Target for NiPtO4 (C2/m): a volume per atom of 10.659 Å³, within 0.020 Å³. I change the biaxial strain in the (100) plane and calculate each setting with rev-vdW-DF2 in CP2K 2026.2. I can only run the calculations at -3, -2, -1 and 0 %.

At 0 % the result is 11.000 Å³. So far the result is too high. I know that stretching a crystal usually gives it more volume, so the next setting to try was -1 %. It gave 10.875 Å³. By a straight line through the last two results, the target lies at about -2.7 %. I ran the nearest setting, -3 %, and got 10.648 Å³. That matches 10.659 Å³ within tolerance. Done.